The goal is to find the biaxial strain in the (0001) plane at which the density of Ta2CN (P3m1) comes to 12.067 g/cm³, give or take 0.020 g/cm³. The tool for this is PBE, run in the unnamed plane-wave code. The calculations could be run only at -3, -2, -1 and 0 %.

We start at 0 %. The result is 11.809 g/cm³. The value stands too low at this point. Because stretching a crystal usually lowers its density, the right move is clear. The search goes to −1 %. There it finds 11.935 g/cm³. A straight line through the last two runs reaches the target at about −2.0 %. The nearest available setting is −2 %, which gives 12.071 g/cm³. The value falls within the tolerance. With three runs, the search is complete.